Matching a desired density within crystals that contain titanium

From a pool of 11 crystals that contain titanium, one candidate at a time is calculated with PBEsol in the unnamed code, with the goal of finding a density of 7.7 g/cm³ to within 0.2 g/cm³.

The candidates and their known values of the mean atomic mass are given in the following table.

```
candidate          mean atomic mass (u)
HfTi2Nb3C6 (C2/m)                  52.1
TiNbO4 (P-4m2)                     34.1
ZrHf2TiN4 (C2/m)                   69.0
HfTiGe2O8 (I-4)                    41.6
TiMoN2 (R3m)                       43.0
TiSiGe (P2/c)                      49.5
Ti2InW (P4/mmm)                    98.6
TiO2 (P4_2/nmc)                    26.6
Hf2TiGeO8 (Pm)                     50.5
TiV2RuO8 (Cm)                      31.6
Ti2AlPt (P4/mmm)                   79.4
```

Previous results for crystals that contain titanium reveal a positive correlation: those with a higher mean atomic mass mostly exhibit a higher density. This informs the order of evaluation.

For the first candidate, TiSiGe, the calculated density is 5.6 g/cm³.

Since the result lies below the target, the next candidate should have a higher mean atomic mass. The choice is ZrHf2TiN4 (69.0 u), giving 10.4 g/cm³.

The last two results, joined by a straight line, point to a mean atomic mass of about 58.0 u. Among the candidates left, HfTi2Nb3C6 is nearest, with 52.1 u, and gives 8.0 g/cm³.

A linear estimate from the last two results suggests that the target corresponds to a mean atomic mass near 50.0 u. The nearest remaining candidate is Hf2TiGeO8, with 50.5 u, which yields 7.7 g/cm³.

Agreement with 7.7 g/cm³ is achieved within the tolerance, identifying this crystal as the one sought.